For 11 crystals of three elements, the longitudinal speed of sound is computed candidate by candidate with PBEsol in the unnamed code until one reaches 7.49 km/s within 0.20 km/s.

For each candidate, the mean nearest-neighbour distance is available from earlier calculations and is given in the table below.

```
candidate,structure,mean nearest-neighbour distance (Å)
WMoC,P3m1,2.1049
SnSiO4,Pnc2,1.7900
Ba2ClF3,R3m,2.6389
Zr3RuN4,I4/mmm,2.2056
Al7Sb6As,R3m,2.6184
Fe2Ni4Pt3,C2/m,2.5436
Ta2Al3Ni,P6_3/mmc,2.5643
MgZnSe2,Pmc2_1,2.4722
TaNb2Ge6,C222,2.6554
CuAg3Br4,P-43m,2.5101
Hg2SeS,P3m1,2.5728
```

Previous results for crystals of three elements establish a tendency for the longitudinal speed of sound to be lower where the mean nearest-neighbour distance is larger. The search makes use of this.

The first calculation, for TaNb2Ge6, yields 5.84 km/s. The result is too low. Next is a crystal with a smaller mean nearest-neighbour distance: MgZnSe2, with 2.4722 Å. It gives 4.36 km/s. Contrary to the rule, the result for MgZnSe2 is further from the target. Mean nearest-neighbour distance therefore does not fully control the result. Since the result was too low, the next candidate was chosen with a smaller mean nearest-neighbour distance. This was SnSiO4 (1.7900 Å), which gave 7.44 km/s. This crystal meets the criterion. The search ends after three runs.